Finding the right biaxial strain in the (001) plane for a chosen density in MgPb2SeS2 (Immm)

We look for the biaxial strain in the (001) plane that gives MgPb2SeS2 (Immm) a density of 6.67 g/cm³, within 0.02 g/cm³. Each run is a PET-MAD-S 1.6 calculation in UPET 0.3.1. Runs were possible at a fixed set of settings only. These were -3.6, -2.4, -1.2 and 0 %.

We start at 0 %. The result is 6.55 g/cm³. The search tries -2.4 % next and gets 6.76 g/cm³. The reason for this choice is simple. The value was too low, and stretching a crystal usually lowers its density. A linear estimate puts the target at roughly -1.4 %. We try -1.2 %, the nearest setting, and get 6.66 g/cm³. That is within the tolerance, and the search ends.